At which biaxial strain in the (110) plane does the mean nearest-neighbour distance of CoSi2 (fluorite) reach 2.3033 Å, within 0.0007 Å? Calculations with r2SCAN+rVV10 in the unnamed plane-wave code answer this. Values are available at 0, +1, +2 and +3 %. Other settings have no entries.

The search begins at +3 %, with a result of 2.3083 Å. The current value is too high. The next setting is +1 %, because stretching a crystal usually moves its atoms apart. The result is 2.3013 Å.

By a straight line through the last two points, the target lies at about +1.6 %. Nearest setting: +2 %. Result: 2.3047 Å. The results for +1 % and +2 % lie on either side of 2.3033 Å. No setting lies between them. Neither result is within the tolerance. The best one is +2 %, which gives 2.3047 Å. A straight line gives about +1.6 % for the target.

The following table gives every run in order.

| strain (%) | mean nearest-neighbour distance (Å) |
|---|---|
| 3 | 2.3083 |
| 1 | 2.3013 |
| 2 | 2.3047 |